Which of these 15 crystals of space group I4/mmm reaches a transverse speed of sound of 3.010 km/s, to within 0.090 km/s? Candidates were calculated one by one, PET-MAD-S 1.6 in UPET. The table lists the mean nearest-neighbour distance for each candidate, from previous calculations.

```
candidate	mean nearest-neighbour distance (Å)
Na3Sb	3.2205
Pb8Te4Se3S	3.1215
Ti2AlCu	2.7587
Y2AlIn5	3.2055
Nb4WMo3	2.7939
YSc2InP4	2.7349
Na3P	2.9869
BaRh2Sb2	2.8014
LiHfGe	2.7025
TaNb6	2.8696
K2Na3F5	2.3163
Zr2HfN3	2.2604
Sc3BN4	1.8934
Ag3Pt	2.8587
NaLi2Si	2.8116
```

Earlier results for crystals of space group I4/mmm show that those with a larger mean nearest-neighbour distance mostly have a lower transverse speed of sound. That guides the choice here.

Pb8Te4Se3S first: 1.556 km/s.

That is below target. Next is LiHfGe, with a smaller mean nearest-neighbour distance of 2.7025 Å. Result: 2.701 km/s.

Since the value is too low, a smaller mean nearest-neighbour distance is needed. K2Na3F5, with 2.3163 Å, gives 2.977 km/s.

This crystal meets the target within the tolerance. Total: three runs.